This section searches for the share of Si replaced by Ge that brings the lattice parameter b of Si3SnO8 (Pmmm) to 6.329 Å, within 0.007 Å. All runs use rigid-ion Morse in LAMMPS. For this question, the available settings are 0, 33.3, 66.7 and 100 %, and we cannot compute any values in between.

At 33.3 %, our first run yields 6.283 Å. Because the result is too low and one run gives no direction, we add a run at 66.7 %, which yields 6.328 Å. Since the value is within the tolerance, the search ends.